There are 8 crystals of space group P-43m that contain carbon to choose from. We want one with a minimum optical phonon frequency of 95 cm⁻¹, give or take 6 cm⁻¹. We calculate one candidate at a time with r2SCAN in the unnamed plane-wave code. The table below lists the bulk modulus of each candidate. These values come from earlier calculations.

| candidate | bulk modulus (GPa) |
|---|---|
| Nb4GeC3 | 166.9 |
| Ta4GeC3 | 181.8 |
| Ge3C5 | 222.3 |
| GePb4C3 | 71.3 |
| SnC7 | 277.1 |
| GeSn4C3 | 102.7 |
| Si3SnC4 | 200.9 |
| Sn5C3 | 90.2 |

For crystals of space group P-43m that contain carbon, earlier results show that the bulk modulus and the minimum optical phonon frequency mostly rise together. So a higher bulk modulus points to a higher minimum optical phonon frequency. I chose candidates with this in mind.

First we calculate SnC7. It gives 311 cm⁻¹. The result is above the target. The next candidate should have a lower bulk modulus. We choose GeSn4C3, at 102.7 GPa. It gives 97 cm⁻¹. This is within the tolerance. So this crystal is the one, found after two runs.